The target is a maximum gap near the Fermi level of 1.41 eV, with a tolerance of 0.10 eV, and the candidates are 13 tin-doped crystals. Their maximum gap near the Fermi level is calculated one by one with r2SCAN in VASP 6.6.1.

Earlier calculations give the change in volume per atom for each candidate, as shown in the following table.

```json
[
  {"candidate": "Sc2Si2O7", "crystal structure": "Fd-3m", "defect": "Sn-doped, cell of 44 atoms", "change in volume (%)": 1.212},
  {"candidate": "KNa2AsO4", "crystal structure": "I-42m", "defect": "Sn-doped, cell of 32 atoms", "change in volume (%)": 3.177},
  {"candidate": "AlIn3As2P2", "crystal structure": "Cmm2", "defect": "Sn-doped, cell of 32 atoms", "change in volume (%)": 1.586},
  {"candidate": "ScAl2GaO6", "crystal structure": "R3", "defect": "Sn-doped, cell of 40 atoms", "change in volume (%)": 3.544},
  {"candidate": "Si3GeO8", "crystal structure": "C2", "defect": "Sn-doped, cell of 24 atoms", "change in volume (%)": 4.541},
  {"candidate": "Al2GaInSb4", "crystal structure": "Amm2", "defect": "Sn-doped, cell of 32 atoms", "change in volume (%)": 1.918},
  {"candidate": "B3SbAs2", "crystal structure": "P3m1", "defect": "Sn-doped, cell of 24 atoms", "change in volume (%)": 2.264},
  {"candidate": "GaHO2", "crystal structure": "Pmn2_1", "defect": "Sn-doped, cell of 32 atoms", "change in volume (%)": 5.639},
  {"candidate": "Al2InN3", "crystal structure": "Cmc2_1", "defect": "Sn-doped, cell of 24 atoms", "change in volume (%)": 4.527},
  {"candidate": "LuAl2BiO6", "crystal structure": "R3", "defect": "Sn-doped, cell of 40 atoms", "change in volume (%)": -0.321},
  {"candidate": "AlGa3Sb4", "crystal structure": "Pmm2", "defect": "Sn-doped, cell of 32 atoms", "change in volume (%)": -0.024},
  {"candidate": "Ga2B3N5", "crystal structure": "Cm", "defect": "Sn-doped, cell of 30 atoms", "change in volume (%)": 3.118},
  {"candidate": "AlGa4As5", "crystal structure": "R3m", "defect": "Sn-doped, cell of 30 atoms", "change in volume (%)": 2.699}
]
```

For tin-doped crystals, it is known from earlier results that the change in volume per atom and the maximum gap near the Fermi level mostly rise together: those with a larger change in volume per atom tend to have a larger maximum gap near the Fermi level. This served as a guide in choosing.

1. Starting with Sn-doped Sc2Si2O7, the calculated maximum gap near the Fermi level is 2.62 eV.
2. The value exceeds the target, and the search therefore moves to a smaller change in volume per atom. For Sn-doped LuAl2BiO6, with a change in volume per atom of −0.321 %, the result is 1.38 eV.

The search is complete with Sn-doped LuAl2BiO6, which reaches 1.38 eV and so meets the target of 1.41 eV after two runs.